The question addressed here is at which pressure the lattice parameter a of TiNiSi (Pnma) reaches 6.10 Å, within 0.01 Å, and it is answered by PET-MAD-S 1.6 calculations in UPET. Calculations are available only at 0, 3, 6 and 9 GPa, so the answer can be given only in terms of these settings.

At 6 GPa, the initial run produces 6.07 Å. The present value is too low. Given that pressure usually shortens the lattice parameters, the appropriate step is towards 0 GPa, and the run at that setting returned 6.14 Å. A linear estimate based on the last two runs puts the target near 3.4 GPa. Since the closest setting available is 3 GPa, the run is made there, with a result of 6.10 Å. This lies within the tolerance of the target, and the search therefore ends here.

For reference, the table that follows lists every run discussed so far, arranged in the sequence in which it was performed.

```
pressure (GPa)	a (Å)
6	6.07
0	6.14
3	6.10
```